The task is to find a crystal with an effective hole mass of 1.785 mₑ, within 0.040 mₑ. There are 10 crystals that contain lithium to choose from. We calculate them one by one with PBEsol in GPAW.

We already have the band gap for all candidates from earlier calculations. They are listed below.

| candidate | band gap (eV) |
|---|---|
| SrLiAl3P4 (P-43m) | 1.35 |
| LiY3TeSeS3 (P-6) | 1.57 |
| Na3LiS4 (P-6m2) | 1.05 |
| LiPt2S3 (R-3m) | 0.79 |
| LiGa2AgTe4 (I-4) | 1.04 |
| Li6BiSb (P4/mmm) | 0.41 |
| Li6BiAs (P4/mmm) | 0.52 |
| LiIn2AgTe4 (I-4) | 0.82 |
| LiZnAs (half-Heusler) | 0.65 |
| Li3NbTeS3 (R3m) | 2.22 |

The band gap helps us here. In earlier results for crystals that contain lithium, crystals with a larger band gap mostly also had a larger effective hole mass.

Our first choice is LiGa2AgTe4. The calculated effective hole mass is 0.251 mₑ.

The value is below the target. Next comes Li3NbTeS3, whose band gap is larger at 2.22 eV. The result is 1.781 mₑ.

So this is the crystal we were looking for.